### How the biaxial strain in the (0001) plane controls the strain normal to the plane of SiC2 (P-3m1)

Here the task is to find which biaxial strain in the (0001) plane gives SiC2 (P-3m1) a strain normal to the plane of 0.158 %, within 0.020 %, and PBEsol calculations in VASP 6.6.1 do the work. What we have to work with is a fixed set of settings, namely -1, -0.5, +0.5 and +1 %.

We start at -1 %, which gives 0.261 %. What we have so far is too high. Physics helps here: a crystal that is stretched in a plane usually gets thinner across it. Following that, the next setting is -0.5 %, and it gives 0.151 %. That is within the tolerance of the target, so the search stops here. Interpolated between the runs, the setting for exactly 0.158 % would be about -0.532 %.